Finding the share of La replaced by Sc that gives LaS (rock salt) a chosen lattice parameter c

Runs with PBEsol in Quantum ESPRESSO 7.5 are used to find the share of La replaced by Sc that brings the lattice parameter c of LaS (rock salt) to 5.4514 Å, within 0.0300 Å. The choice is limited to 0, 33.3, 66.7 and 100 %, since runs are possible only there.

Starting at 33.3 %, the value is 5.6608 Å. The result lies above the target, and one run cannot tell which way to move. Trying 66.7 % gives 5.4712 Å. This meets the target of 5.4514 Å within the tolerance after two runs.